Search over biaxial strain in the (001) plane for a target mean nearest-neighbour distance of GaBAs2 (P-4m2)

This search looks for the biaxial strain in the (001) plane at which GaBAs2 (P-4m2) reaches a mean nearest-neighbour distance of 2.255 Å, within 0.003 Å. I ran the calculations with PBE in CP2K 2026.2. Calculations can be carried out at -2.4, -1.2, 0, +1.2 and +2.4 % and at no other setting.

At −1.2 %, the first result was 2.228 Å. The value so far is too low. Since stretching a crystal usually moves its atoms apart, I moved to 0 %, which gave 2.241 Å. A straight line through the last two runs reaches the target at about +1.3 %. The nearest available setting is +1.2 %, which gave 2.255 Å. The result lies within the tolerance of the target, so no further runs are needed.